The question was which of 8 films with (111) faces that contain chlorine had an electron affinity of 5.24 eV, within 0.10 eV. I calculated the electron affinity for one candidate at a time with r2SCAN in VASP 6.6.1.

The mean nearest-neighbour distance of each candidate was already known from earlier calculations:

| candidate | crystal structure | film | mean nearest-neighbour distance (Å) |
|---|---|---|---|
| BaCl2(111) | fluorite | 4.3 Å | 3.194 |
| Cs2SnCl6(111) | Fm-3m | 6.0 Å | 2.711 |
| CaCl2(111) | fluorite | 3.8 Å | 2.943 |
| Si3Cl(111) | – | 9 Å, H-capped, Cl at the surface | 2.206 |
| Rb2PdCl6(111) | Fm-3m | 5.7 Å | 2.567 |
| Rb2TeCl6(111) | Fm-3m | 6.1 Å | 2.743 |
| Rb2SnCl6(111) | Fm-3m | 11.7 Å | 2.682 |
| Cs2TeCl6(111) | Fm-3m | 6.0 Å | 2.790 |

Among films with (111) faces that contain chlorine, earlier results showed mean nearest-neighbour distance and electron affinity mostly moving in opposite directions: a larger mean nearest-neighbour distance usually meant a smaller electron affinity. This guided the choice. I started with Rb2SnCl6(111), which gave 3.96 eV. The result fell short, so the next pick was Rb2PdCl6(111), which has a smaller mean nearest-neighbour distance (2.567 Å). That gave 5.25 eV. Since that was close enough to 5.24 eV, this crystal was the one sought.